Dependence of the minimum direct gap of Ag3AsSe3 (R3c) on the pressure and choice of a working point

Target: a minimum direct gap of 1.183 eV for Ag3AsSe3 (R3c), within 0.020 eV, reached by adjusting the pressure. Method: r2SCAN, in GPAW 26.7.0. We can perform runs at 0, 1.5, 3, 4.5 and 6 GPa, but at no other settings.

A first calculation at 0 GPa returns 1.439 eV. The value obtained at the extreme setting used first is too high. This leaves only the settings on one side to be examined, beginning with 1.5 GPa, for which the calculation gives 1.375 eV. A straight line through the last two runs reaches the target at about 6.0 GPa. The nearest available setting is 6 GPa, which gives 1.091 eV. A linear estimate from the last two points puts the target near 4.5 GPa, so the run is made at 4.5 GPa, the closest setting available, and gives 1.175 eV. With this the target of 1.183 eV is met within the tolerance, and the search is complete.